Pressure and the density of LaInPdO4 (I4mm)

For LaInPdO4 (I4mm), the question was at which pressure its density would equal 8.040 g/cm³, within 0.040 g/cm³. It was answered with PBE calculations run in Quantum ESPRESSO. The settings open to the runs were limited to 0, 4, 8 and 16 GPa.

The starting point was 0 GPa, where the value came out as 7.264 g/cm³. At this point the result was too low. It is known that pressure raises the density, so the search moved to 8 GPa. This gave 7.689 g/cm³.

A straight line through the last two runs reached the target at about 14.6 GPa. The nearest available setting was 16 GPa, which gave 8.047 g/cm³. Since this lay within the tolerance, the search was complete.